Candidates are calculated one after another until one has a Debye temperature of 415.0 K, within 20.0 K. The pool holds 17 crystals that contain titanium. The method is LDA in VASP.

The following table shows the volume per atom for each candidate. The values come from earlier calculations.

<table>
<tr><th>candidate</th><th>volume per atom (Å³)</th></tr>
<tr><td>ZrTiN2 (P4/mmm)</td><td>10.518</td></tr>
<tr><td>TiPbO4 (Cmmm)</td><td>11.887</td></tr>
<tr><td>TiGeO3 (cubic perovskite)</td><td>11.066</td></tr>
<tr><td>Ti2NiPtGe2 (P-4m2)</td><td>15.671</td></tr>
<tr><td>Ti3Hg (Cu3Au type)</td><td>16.445</td></tr>
<tr><td>TiTaSi2 (Pmmm)</td><td>14.575</td></tr>
<tr><td>TiTaCo6 (P4/mmm)</td><td>10.954</td></tr>
<tr><td>TiWO4 (I-4m2)</td><td>10.589</td></tr>
<tr><td>SrTi2PbO6 (Fm-3m)</td><td>11.647</td></tr>
<tr><td>TiSiC2 (P3m1)</td><td>11.279</td></tr>
<tr><td>TiZn3 (Cu3Au type)</td><td>13.835</td></tr>
<tr><td>TiRu (CsCl type)</td><td>13.824</td></tr>
<tr><td>BaSrTiSnO6 (Pmm2)</td><td>12.737</td></tr>
<tr><td>TiTaW2 (Cmm2)</td><td>15.908</td></tr>
<tr><td>BaSrHfTiO6 (Pmm2)</td><td>12.902</td></tr>
<tr><td>ScTiN2 (P4/mmm)</td><td>9.919</td></tr>
<tr><td>Ba2ZrTiO6 (Fm-3m)</td><td>13.306</td></tr>
</table>

Earlier results for crystals that contain titanium show a trend. Those with a larger volume per atom mostly have a lower Debye temperature. This guides the choice of candidate. The first candidate is SrTi2PbO6. Its Debye temperature comes out as 592.8 K. This is above the target. The next candidate should have a larger volume per atom. The choice is TiRu (13.824 Å³), which gives 503.1 K. The last two results, joined by a straight line, suggest a volume per atom of about 15.962 Å³. Among those left, TiTaW2 (15.908 Å³) is closest, and it gives 297.3 K. If the last two results are joined by a straight line, the target corresponds to a volume per atom of roughly 14.716 Å³. Among those not yet calculated, TiTaSi2 (14.575 Å³) is nearest, and the result is 416.7 K. This result meets the target of 415.0 K. The search ends with this crystal.